### Pressure as a control on the lattice parameter c of Sc3AlInN5 (R3m)

At which pressure would the lattice parameter c of Sc3AlInN5 (R3m) come to 37.7737 Å, within 0.0200 Å? We answered this with PBEsol runs in VASP. The search was limited to the settings for which runs were possible, namely 0, 2, 4 and 6 GPa.

We started at 0 GPa, which gave 38.1079 Å. The value was too high. Since pressure usually shortens the lattice parameters, the next run used 4 GPa, which gave 37.8736 Å.

A linear estimate from the last two runs put the target near 5.7 GPa, so we ran at 6 GPa, the closest setting available. It gave 37.7626 Å. It was within the tolerance, so the search stopped there.